### Adjusting the biaxial strain in the (001) plane to set the density of Sr3NbRu2O9 (Cmmm)

At which biaxial strain in the (001) plane does the density of Sr3NbRu2O9 (Cmmm) reach 6.098 g/cm³, within 0.010 g/cm³? Calculations with MACE-MPA-0 in MACE answer this. We are restricted to the settings -2, -1, 0, +1 and +2 %, since these are the only ones for which calculations can be run.

At 0 %, the starting point, the result is 5.959 g/cm³.

It helps here to recall that stretching a crystal usually lowers its density. The value obtained so far is too low, so the next run uses -1 %, on the side this indicates, and yields 6.025 g/cm³.

Drawing a straight line through the last two results, we expect the target at about -2.1 %. The closest setting we can use is -2 %. It gives 6.091 g/cm³.

The result meets the target of 6.098 g/cm³ within the tolerance, which ends the search after three runs.